# Screening crystals that contain germanium for a given band gap

Which of 10 crystals that contain germanium has a band gap of 5.104 eV, within 0.100 eV? We calculate the band gap one candidate at a time with evGW0@r2SCAN in VASP 6.6.1. All crystals entered the calculations in structures previously relaxed with PBEsol.

For every candidate, the mean atomic mass is known beforehand and given below.

| candidate | structure | mean atomic mass (u) |
|---|---|---|
| MgZn3Ge2O8 | R-3m | 35 |
| Mg2GeO4 | spinel | 26 |
| Zn2GeO4 | spinel | 38 |
| Mg3ZnGe2O8 | R-3m | 29 |
| Li4GeO4 | Cmcm | 18 |
| Li8GeSnO8 | Amm2 | 21 |
| MgZnGeO4 | Imma | 32 |
| GeO2 | P4_12_12 | 35 |
| Si5GeN8 | I-4 | 23 |
| Si3Ge3N8 | R3 | 30 |

Earlier results for crystals that contain germanium show that those with a higher mean atomic mass mostly have a smaller band gap. This guides the choice of candidates.

1. The first result, for MgZn3Ge2O8, is 4.348 eV.
2. This is too low, so the next candidate has a lower mean atomic mass: Si3Ge3N8, with 30 u. It gives 5.142 eV.

That meets the target of 5.104 eV within the tolerance. The search ends here, after two runs.